## Target Debye temperature for Si (diamond): search over share of Si replaced by Ge

Calculations with Tersoff in LAMMPS are used to determine the share of Si replaced by Ge at which the Debye temperature of Si (diamond) equals 397.4 K, within 6.0 K. Calculations are available only at the following settings: 0, 25, 50, 75 and 100 %.

At 100 %, the first run yields 383.3 K.

The first run used the extreme setting at one end of the available range, and its value was already too low. Only settings on one side of it could therefore raise the value, and the next run used 75 %, which gave 412.9 K.

The target of 397.4 K falls between the results for 75 % and 100 %, which are neighbouring settings. Both results miss it by more than the tolerance. The nearest is 100 %, which gives 383.3 K. On a straight line between the two, the target corresponds to roughly 88 %.